The aim was to find which of 15 crystals of space group C2/c had a band gap of 2.664 eV, within 0.100 eV. The band gap was calculated for one candidate at a time with LDA in GPAW. The structures used here had first been relaxed with PBE.

Each candidate's mean atomic mass was known beforehand, as listed here.

```
candidate  mean atomic mass (u)
MgGeO3                     29.0
PdP2                       56.1
MgZn2                      51.7
NaSbO2                     44.2
Zn2As3I                    80.4
RhRu2                     101.7
Ga2Ge2O7                   36.1
KMnS2                      39.5
HfTaMoC3                   81.9
Ru2Mo                      99.4
NaGaSi2O6                  24.5
NaBiO2                     66.0
Si2SnO6                    30.1
PtRu2                     132.4
Al2Ge2O7                   28.3
```

The choice of the next candidate was guided by earlier results for crystals of space group C2/c: in these, a higher mean atomic mass was mostly found together with a smaller band gap.

First, HfTaMoC3 was calculated, giving 0.000 eV. To raise the value, a lower mean atomic mass was needed. NaGaSi2O6, with a mean atomic mass of 24.5 u, came next and gave 3.933 eV. A straight line through the last two results put the target at a mean atomic mass of about 43.0 u. Of the crystals left, NaSbO2 came nearest (44.2 u), and it gave 1.430 eV. A linear estimate from the last two results placed the target near a mean atomic mass of 34.5 u. The closest remaining candidate was Ga2Ge2O7, at 36.1 u, which gave 2.363 eV. From the last two results, a straight line pointed to a mean atomic mass of about 33.5 u. The remaining crystal closest to this was Si2SnO6, with 30.1 u. Its result was 2.687 eV. This was the crystal that had been looked for, and the search ended after five runs.